### Search over thickness of a film with (100) faces for a chosen electron affinity of GeO2 (rutile)

We want the thickness of a film with (100) faces at which GeO2 (rutile) has an electron affinity of 6.41 eV, to within 0.02 eV. To find it we run HSE06@PBE in GPAW at several settings. Keep in mind that the geometries were taken from a PBE relaxation done beforehand. Calculations can be done at 6.7, 11.2, 15.6 and 20.1 Å, and at no other setting.

A first calculation at 11.2 Å yields 6.21 eV. Too low, but one point says nothing about the direction. A second run at 6.7 Å gives 5.97 eV. Going the other way this time, we run at 15.6 Å and obtain 6.33 eV. We moved in the right direction, just not far enough. The next run is at 20.1 Å, further on, and gives 6.40 eV. This is close enough to the target of 6.41 eV, and the search stops after four runs.